# Finding the pressure that gives Ta5NbC6 (P-6) a chosen mean nearest-neighbour distance

At what pressure does Ta5NbC6 (P-6) reach a mean nearest-neighbour distance of 2.156 Å, to within 0.001 Å? Calculations with PBE in Quantum ESPRESSO 7.5 answer this. Only the settings 0, 1.5, 3 and 6 GPa are available for runs.

The first run, at 1.5 GPa, gives 2.165 Å.

The value so far is too high. Since pressure usually brings the atoms closer together, the next run moves to 3 GPa, which gives 2.162 Å.

A straight line through the last two runs reaches the target at about 6.0 GPa. The nearest available setting is 6 GPa, which gives 2.156 Å.

That is close enough to the target of 2.156 Å, and the search stops after three runs.